The question addressed by these LDA calculations in SIESTA is at which pressure the lattice parameter a of Se (C2/m) equals 6.655 Å, within a tolerance of 0.010 Å. Runs can be performed at 0, 1.5, 3, 4.5 and 6 GPa, and at no settings in between.

Starting from 0 GPa, the first result is 6.751 Å.

At this point the result is too high. It is known that pressure usually shortens the lattice parameters. This points the search toward 3 GPa, where the value is 6.624 Å.

Since the results at 0 GPa and 3 GPa bracket the target, 1.5 GPa is tried next and yields 6.681 Å.

Both neighbouring settings, 1.5 GPa and 3 GPa, miss the tolerance, although the target of 6.655 Å lies between their results. The search therefore reports 1.5 GPa as the closest, with 6.681 Å. Interpolating linearly between the two results gives an estimate of about 2.2 GPa.